The objective was a Young's modulus of 100.9 GPa, within 2.0 GPa, from one of 8 crystals of space group P3m1 that contain oxygen. Candidates were calculated one after another in the unnamed code with PBE. Previously calculated volumes per atom of the candidates are listed below.

```
candidate  volume per atom (Å³)
MgCd3O4                  15.737
MgZnO2                   12.257
MgCd2O3                  15.270
ZnCdO2                   14.494
CaTiSO2                  14.230
ZnHgO2                   14.933
CaTiTeO2                 16.759
CsInWMoO8                21.567
```

For crystals of space group P3m1 that contain oxygen, earlier results indicated that the Young's modulus was mostly lower where the volume per atom was larger. The search made use of this. A first calculation for MgZnO2 returned 118.9 GPa. Since the value exceeded the target, CaTiSO2 was chosen for its larger volume per atom of 14.230 Å³. The result was 115.5 GPa. The value was above the target. MgCd3O4 followed, with a larger volume per atom of 15.737 Å³, and yielded 62.4 GPa. By linear estimate, the target corresponded to a volume per atom of about 14.644 Å³. ZnCdO2 was the closest remaining match at 14.494 Å³ and gave 72.5 GPa. Result: no crystal found. The rule used for the search, together with the results obtained, indicated a volume per atom between 14.230 Å³ and 14.494 Å³. None of the candidates not yet tried lay within those limits. The closest was CaTiSO2, at 115.5 GPa. In total, four runs were made.